## Shear strain between [010] and [001] needed to reach a target minimum direct gap in TiO2 (Pbca)

Using r2SCAN in VASP, we determine at which shear strain between [010] and [001] the minimum direct gap of TiO2 (Pbca) comes to 2.68 eV, within 0.01 eV. Calculations are available only at the following settings: 0, +2.25, +4.5 and +6.75 %.

We begin at +6.75 %, where the calculation gives 2.86 eV. The search began at one boundary of the settings, where the value proved too high. Moving to the only side left, it tries +4.5 % and finds 2.76 eV. The last two results, joined by a straight line, reach the target at about +2.7 %. Taking the nearest available setting, +2.25 %, gives 2.70 eV. Since the last step helped but fell short, we move further, to 0 %, where the value is 2.68 eV. This is close enough to 2.68 eV to stop, after four runs in total.